### Searching among crystals of space group P2/m for a crystal with a chosen degree of spin polarisation near the Fermi level

Calculations at the r2SCAN level in VASP are used here to find, one by one, which of 11 crystals of space group P2/m has a degree of spin polarisation near the Fermi level of 18 %, within 3 %. The crystal structures used here had been relaxed beforehand with rev-vdW-DF2. The mean atomic mass is already known for each candidate and is listed below.

```
candidate  mean atomic mass (u)
TaCrTe4                     124
TiCrS4                       38
PtReTe4                     149
NbFeSe4                      77
CrPtS4                       63
CrPtSe4                      94
HfVTe2S2                     91
NbFeS4                       46
HfVTe4                      123
VPtS4                        62
NbFeTe4                     110
```

For crystals of space group P2/m, earlier results indicate that degree of spin polarisation near the Fermi level mostly falls where mean atomic mass is higher. The search uses this to pick candidates.

A first calculation on PtReTe4 yields 0 %. The value lies below the target. A candidate with a lower mean atomic mass is needed. TaCrTe4, at 124 u, gives 11 %. From the last two results, a straight line points to a mean atomic mass of about 108 u. Closest to that is NbFeTe4, with 110 u, which gives 3 %. Against the rule of thumb, NbFeTe4 lands further from the target, which shows that mean atomic mass alone does not decide. The search continues. Since the result is too low, CrPtSe4 is chosen next for its lower mean atomic mass of 94 u, and it gives 19 %. Being within the tolerance, this crystal concludes the search.